The lattice parameter b of Si2Sn (I4_1/amd) should reach 5.87 Å, within 0.06 Å. The share of Sn replaced by C needed for this is found from PET-OMat-S calculations in UPET 0.3.1. Calculations are available only at the following settings: 0, 25, 50, 75 and 100 %.

Starting at 100 %, the value comes out as 4.65 Å.

A value that is too low at an extreme setting leaves one direction open. The search moves to 50 %, which gives 5.34 Å.

By a linear estimate, the target lies at about 12 %. The next run uses the nearest available setting, 0 %, and gives 5.85 Å.

With this value inside the tolerance, the search is complete after three runs.